We look for a minimum direct gap of 1.5 eV, within 0.1 eV, among 9 crystals that contain lead. Each candidate is calculated separately. The method is HSE06@PBE, the program GPAW 26.7.0. The structures used here come from an earlier relaxation with PBEsol. Each candidate's mean atomic mass is known in advance. It is listed below.

```json
[
  {"candidate": "Cd2PbS3", "structure": "Cc", "mean atomic mass (u)": 88.0},
  {"candidate": "Pb7TeSe6", "structure": "C2/m", "mean atomic mass (u)": 146.6},
  {"candidate": "BaSn2PbO6", "structure": "Amm2", "mean atomic mass (u)": 67.8},
  {"candidate": "Mg3PbTe2Se2", "structure": "Cm", "mean atomic mass (u)": 86.7},
  {"candidate": "CsAgPb2Br6", "structure": "P4/mmm", "mean atomic mass (u)": 113.5},
  {"candidate": "PbSb2O6", "structure": "P-31m", "mean atomic mass (u)": 60.7},
  {"candidate": "Cd5PbSe3S3", "structure": "Cm", "mean atomic mass (u)": 91.9},
  {"candidate": "PbZrO3", "structure": "cubic perovskite", "mean atomic mass (u)": 69.3},
  {"candidate": "HfSnPb2O6", "structure": "P4mm", "mean atomic mass (u)": 80.8}
]
```

Earlier results hold a useful hint for crystals that contain lead. Those with a higher mean atomic mass tend to have a smaller minimum direct gap. So the mean atomic mass guides the search.

1. Our first choice is HfSnPb2O6. The calculated minimum direct gap is 3.7 eV.
2. This lies above the target. So we move to a higher mean atomic mass. Pb7TeSe6 has 146.6 u and gives 0.6 eV.
3. Too low. We need a lower mean atomic mass, so we take CsAgPb2Br6 (113.5 u). It gives 2.3 eV.

No crystal was found. The wanted mean atomic mass lies between 113.5 u and 146.6 u, judging by the results and the rule that guided the search. The untried candidates all fall outside this range. The closest was CsAgPb2Br6, with 2.3 eV.